Screening films that contain tantalum by surface energy

The search covers 13 films that contain tantalum, looking for a surface energy of 0.40 J/m² give or take 0.09 J/m². Each candidate is calculated in turn, with PBE in Quantum ESPRESSO. Each candidate has a known mean nearest-neighbour distance from earlier calculations. They are as follows.

```
candidate       crystal structure    film  mean nearest-neighbour distance (Å)
Ta2WMo3(010)                 Amm2   6.9 Å                                 2.73
TaN(11-20)                WC type   5.9 Å                                 2.12
TaWO4(010)                   Cmmm   3.6 Å                                 1.98
HfTaO4(11-20)                R-3m   5.3 Å                                 2.07
TaSi2BiO8(100)              I-4m2  10.3 Å                                 1.74
TaAlO4(010)                  Pbcn   5.7 Å                                 1.81
TaNbCN(11-20)                 R3m   9.5 Å                                 2.11
TaNb2C3(010)                 Immm   9.0 Å                                 2.14
TaNbN2(10-10)               P-3m1  10.1 Å                                 2.11
TaAl2Ni(100)                I-4m2   3.8 Å                                 2.54
TaMoN2(10-10)               P-3m1  10.0 Å                                 2.15
Hf2Ta3C5(110)              I4/mmm   4.5 Å                                 2.19
Ta3CN2(010)                  Amm2  13.8 Å                                 2.07
```

Among films that contain tantalum, a larger mean nearest-neighbour distance has mostly gone with a higher surface energy in earlier results. The search uses this as a guide, within films that contain tantalum. For TaMoN2(10-10), the first candidate, the surface energy is 1.95 J/m². Too high. The next candidate should have a smaller mean nearest-neighbour distance, so TaSi2BiO8(100) (1.74 Å) is tried. It gives 0.40 J/m². This crystal is the one sought. The search is complete after two runs.